The task is to find the biaxial strain in the (0001) plane that brings the volume per atom of GaBS2 (P-6m2) to 15.9 Å³, within 0.1 Å³, with LDA calculations in GPAW 26.7.0. Runs could be performed at -2.4, -1.2, 0, +1.2 and +2.4 % and at no other settings.

The first run, at +1.2 %, gives 16.8 Å³. The value so far is too high. Since stretching a crystal usually gives it more volume, the next setting is -1.2 %, which gives 16.2 Å³.

By a linear estimate from the last two runs, the target lies at about -2.4 %. The nearest setting, -2.4 %, yields 15.9 Å³. With this value inside the tolerance, no further runs are needed.